**Searching crystals that contain antimony for a target elastic constant C12**

Candidates: 13 crystals that contain antimony. Wanted: an elastic constant C12 of 42 GPa, tolerance 1 GPa. The elastic constant C12 is computed candidate by candidate with PET-MAD-S 1.6 in UPET.

Known volumes per atom from earlier calculations, listed by candidate:

| candidate | structure | volume per atom (Å³) |
|---|---|---|
| In4SbAs2P | R3m | 29.2 |
| AlGaIn4Sb2As4 | P3m1 | 28.7 |
| AlIn2Sb2N | I-4m2 | 25.5 |
| Zr10AlGaSb6 | P-31m | 21.3 |
| In4BSb2P3 | R3m | 26.3 |
| In5Sb3As2 | R3m | 32.3 |
| Ga8Sb3As2P3 | P3m1 | 24.0 |
| Sr2Ag2SbAs | P-6m2 | 26.8 |
| Y2CuAuSb4 | P-4m2 | 23.6 |
| Zr2AlSb3 | P-4m2 | 22.8 |
| AlIn2SbAs2 | I-4m2 | 28.4 |
| GaIn3Sb4 | R3m | 33.5 |
| Al8SbAs3P4 | R3m | 22.5 |

For crystals that contain antimony, earlier results link volume per atom and elastic constant C12. A larger volume per atom mostly means a lower elastic constant C12. The next candidate is chosen on that basis.

Starting candidate: Y2CuAuSb4, with 57 GPa. The result is above the target. AlIn2SbAs2 has a larger volume per atom (28.4 Å³) and is tried next. It gives 28 GPa. Linear estimate from the last two results: volume per atom of about 26.1 Å³. Nearest remaining candidate: In4BSb2P3, 26.3 Å³. Result: 60 GPa. Drawing a straight line through the last two results gives a volume per atom of about 27.5 Å³. Sr2Ag2SbAs, at 26.8 Å³, is the nearest candidate left. Its result is 42 GPa. The target was 42 GPa. This crystal meets it. No further candidates are needed.